Matching a target density within a set of crystals of space group Amm2

The task is to pick, from 14 crystals of space group Amm2, a crystal whose density is 14.379 g/cm³, within 0.400 g/cm³. The density is computed with PBEsol in VASP, one candidate after another. As a guide, the mean atomic mass of all candidates is listed here.

```
candidate    mean atomic mass (u)
CaHf2SnO6                      61
Mg7ZnTe2Se6                    60
Y2AlRe2Sb                     116
KNbS3                          46
TaNb4P5                        71
La2Zn6GeSn2                    89
La2PtSi6                       71
Zr2HfSiN2                      70
TaNiH                          80
Ni2Ir4Ge3                     123
VW2CN2                         76
Ni2Pt4Ge3                     124
ScTiBi2O6                      61
Fe3Ni5Pt4                     103
```

In crystals of space group Amm2, the mean atomic mass and density have tended to move together in earlier results: a higher mean atomic mass mostly means a higher density. That guides the search.

I started with TaNb4P5, whose density comes out as 7.550 g/cm³. Since the result is too low, I moved to a crystal with a higher mean atomic mass, namely Y2AlRe2Sb (116 u), which gives 9.447 g/cm³. That falls short, so the next candidate is Ni2Pt4Ge3, with a higher mean atomic mass of 124 u. Its result is 14.414 g/cm³. So this is the one, and the search ends after three runs.